The volume per atom of CaS (rock salt) is to be brought to 24.562 Å³, within 0.100 Å³, by a suitable choice of share of S replaced by Se. The calculations use PBEsol in Quantum ESPRESSO 7.5. Only the settings 0, 25, 50, 75 and 100 % are available for runs.

The search starts at 0 %, with a result of 22.328 Å³.

A result below the target from the first run, made at an extreme setting, leaves only one side of the range to explore. The search therefore moves to 25 %, where the value is 23.076 Å³.

The last two results, joined by a straight line, reach the target at about 75 %. A run at 75 %, the nearest setting, gives 24.539 Å³.

This is close enough to the target to fall within the tolerance, and the search finishes with three runs.